# The strain along [0001] under uniaxial stress at which GeSiC2 (P-6m2) reaches a target volume per atom

At which strain along [0001] under uniaxial stress does the volume per atom of GeSiC2 (P-6m2) come to 14.57 Å³, within 0.01 Å³? We determine this with PBE+D3(BJ) in the unnamed code. Calculations are possible at -1, -0.5, 0, +0.5 and +1 % and at no intermediate or further settings.

A first calculation at 0 % gives 14.50 Å³. The value so far is too low. Since stretching a crystal usually gives it more volume, the next run moves to +0.5 %, which gives 14.58 Å³. This lies within the tolerance of the target, so the search ends.